### Finding the biaxial strain in the (001) plane at which Sc2Si2O7 (C2/m) reaches a wanted mean nearest-neighbour distance

We look for the biaxial strain in the (001) plane at which Sc2Si2O7 (C2/m) has a mean nearest-neighbour distance of 1.730 Å (to within 0.001 Å), using PBE in Quantum ESPRESSO. Runs can be performed at 0, +1, +2 and +3 %, but not at any intermediate setting.

The first calculation, at 0 %, yields 1.723 Å. The value we have is too low, and stretching a crystal usually moves its atoms apart. This places the next run at +1 %, which returns 1.727 Å. The last two runs suggest, on a straight line, a setting of about +1.7 %. We use +2 % and get 1.730 Å. This is within the tolerance, so the search ends here after three runs.